# Which of the films that contain scandium has the electron affinity I was after

Here the goal is an electron affinity of 1.8 eV, to within 0.1 eV, among 9 films that contain scandium. I did the calculations one by one with LAK in VASP 6.6.1. I took the crystal structures from an earlier relaxation with PBEsol and did not relax them again.

Here is the band gap for each candidate, taken from earlier calculations:

```
candidate            crystal structure                     film  band gap (eV)
Sc2AlN3(001)                      Immm                   18.3 Å            1.1
ScTlSe2(11-20)                    R-3m                    5.9 Å            0.9
Y2ScAlO6(11-20)                  P-6m2                    7.0 Å            3.7
ScInN2(001)                   I4_1/amd                    4.5 Å            0.4
ScAlInN3(010)                     Imm2                    8.9 Å            2.1
Sc2GaN3(10-10)                   P-3m1                   10.8 Å            1.4
Sc5Al3In2N10(11-20)                  –   8 Å, In at the surface            0.5
ScN(11-20)                    P6_3/mmc                    5.5 Å            1.2
ScIn2N3(110)                         –  11 Å, Sc at the surface            1.0
```

Earlier results for films that contain scandium suggest that the electron affinity is mostly smaller when the band gap is larger. That guided my choice.

The first run, on ScAlInN3(010), gives 2.4 eV. This is too high, so a crystal with a larger band gap is next: Y2ScAlO6(11-20), with 3.7 eV. It gives 1.7 eV. This crystal is the one I was searching for.